# The share of Cu replaced by Nb at which Al2Cu (I4/mcm) attains a given lattice parameter c

The share of Cu replaced by Nb is sought at which Al2Cu (I4/mcm) has a lattice parameter c of 4.81 Å, within 0.01 Å, using calculations with HSE06 in the unnamed plane-wave code. Runs could be performed at 0, 6.25, 12.5 and 25 % and at no other settings.

A first calculation at 6.25 % gives 4.84 Å. This is too high, and a single run does not show which way to go, so a second run is made at 0 %. It gives 4.81 Å. This is close enough to the target, and two runs suffice.